Adjusting the pressure to reach a required band gap of AlHO2 (Pnnm)

A band gap of 5.98 eV, within 0.02 eV, is targeted for AlHO2 (Pnnm) by varying the pressure. All runs were made in the unnamed plane-wave code with PBEsol. Only a fixed set of settings can be used for the runs, namely -2, -1, 0, 0.3, 0.7, 1.5, 3, 5, 7.5 and 10 GPa.

The initial run was done at 10 GPa and yields 6.60 eV.

The first run was made at an extreme of the available settings, and its result was too high. Only settings on one side therefore remain, so 5 GPa was tried next. This gave 6.35 eV.

The linear estimate based on the last two points is about -2.40 GPa. Since -2 GPa is the nearest setting that can be used, it was run next and yields 5.97 eV.

The target of 5.98 eV is thus met within tolerance, and the search stops here.